For LiAu4 (R-3m), the biaxial strain in the (0001) plane is sought at which the mean nearest-neighbour distance equals 2.8217 Å to within 0.0010 Å. The calculations employ SevenNet-l3i5 and were run in SevenNet. Only the settings -1.5, -1, -0.5 and 0 % are open to calculation in the present work.

The initial run was made at 0 % and produced 2.8277 Å. It is established that stretching a crystal usually moves its atoms apart. Given that the value so far is too high, the next setting to examine is -0.5 %, and its result is 2.8211 Å. The search is therefore complete, having required two runs in total.